A target elastic constant C11 among crystals that contain aluminium

One of 8 crystals that contain aluminium is to be found whose elastic constant C11 is 266.7 GPa, to within 7.0 GPa. optB88-vdW calculations in SIESTA treat one candidate at a time. The formation energy of each candidate is known from earlier calculations and listed below.

\begin{tabular}{lr}
\hline
candidate & formation energy (eV/atom) \\
\hline
Al2SeS (R3m) & -1.04 \\
NbAlPb2O6 (Fm-3m) & -2.57 \\
Al3Sb2As (I-4m2) & -0.36 \\
AlCo (CsCl type) & -0.61 \\
YAlN2 (P3m1) & -1.69 \\
Al3Rh (Cu3Au type) & -0.48 \\
Al3BiSb2 (I-4m2) & -0.18 \\
YAlO3 (cubic perovskite) & -3.60 \\
\hline
\end{tabular}

Guide: among crystals that contain aluminium, earlier results link a higher formation energy with a lower elastic constant C11 in most cases.

First candidate: Al3Rh, with 196.1 GPa. Too low, so next a crystal with a lower formation energy: Al2SeS, at −1.04 eV/atom. It gives 97.0 GPa. Here the rule of thumb fails: Al2SeS moved the result away from the target. Formation energy is not the whole story. The search goes on. To raise the result, the next crystal has a lower formation energy: NbAlPb2O6, −2.57 eV/atom, giving 265.4 GPa. That is the crystal we were looking for, found after three runs.